We are looking among 9 crystals of three elements for one with a volume per atom of 29.95 Å³, give or take 0.60 Å³. Each candidate is calculated separately with SevenNet-0+D3(BJ) in SevenNet 0.13.0. This table gives the known mean atomic mass for every candidate.

```
candidate                   mean atomic mass (u)
ZnCd2Te3 (I-4m2)                          112.17
ZrHfSe4 (I4_1/a)                           97.60
Sn3Se2S4 (C2/m)                            71.37
ZnSiN2 (R3m)                               30.37
Cd4TeSe3 (P3m1)                           101.77
Rb2HgF4 (I4/mmm)                           63.93
Ba2Cl2O (Cmmm)                             72.31
TaAsO5 (Pnma)                              47.98
BaLiCl3 (cubic perovskite)                 50.12
```

In earlier results for crystals of three elements, the volume per atom was mostly larger where the mean atomic mass was higher. This tells us which candidate to try next. For ZnSiN2, the first candidate, the volume per atom is 10.56 Å³. Below the target, so a higher mean atomic mass is next: ZnCd2Te3 with 112.17 u. Result: 32.36 Å³. A straight line through the last two results puts the target at a mean atomic mass of about 103.13 u. The nearest remaining candidate is Cd4TeSe3, at 101.77 u, and it gives 30.14 Å³. This is the crystal we were after, found after three runs.